The target is a strain normal to the plane of 0.60 % ± 0.10 % for Ti3IrSi4 (Pm). The required biaxial strain in the (001) plane is found from PBE runs in SIESTA 5.4.2. Calculations are available only at -1, -0.5, +0.5 and +1 %.

The first run, at +1 %, gives -1.19 %.

The result so far is too low. Given that a crystal that is stretched in a plane usually gets thinner across it, -0.5 % is run next and yields 0.61 %.

This meets the target of 0.60 % within tolerance, ending the search after two runs.